Searching crystals of space group C2/m that contain chlorine for a chosen band gap

The question was which of 11 crystals of space group C2/m that contain chlorine had a band gap of 6.28 eV, within 0.20 eV. We calculated the band gap one candidate at a time, with HSE06@PBE in GPAW. Before any of this, the crystal structures had been relaxed with PBE.

What we knew going in was the mean atomic mass of each candidate, shown below.

```
candidate      mean atomic mass (u)
Na3Ag2Cl5                        46
LiAg3Cl4                         59
Na5I2Cl3                         48
Bi4PClO4                         97
Li2AgCl3                         38
Sb4PClO4                         62
Y2Cl3                            57
CsRbLi4Cl6                       38
Cs4NbBiBr4Cl8                    80
K4NaCl5                          36
NaLi3H8Cl4O4                     13
```

The choice was guided by earlier results for crystals of space group C2/m that contain chlorine, where those with a higher mean atomic mass mostly had a smaller band gap.

We started with Na3Ag2Cl5, which gave 3.99 eV. To bring the value up, the next pick had a lower mean atomic mass. It was NaLi3H8Cl4O4, whose mean atomic mass was 13 u, and the result was 6.51 eV. With the result above the target, we chose K4NaCl5, which had a higher mean atomic mass at 36 u, and got 6.29 eV. This was the crystal we wanted, so we stopped there.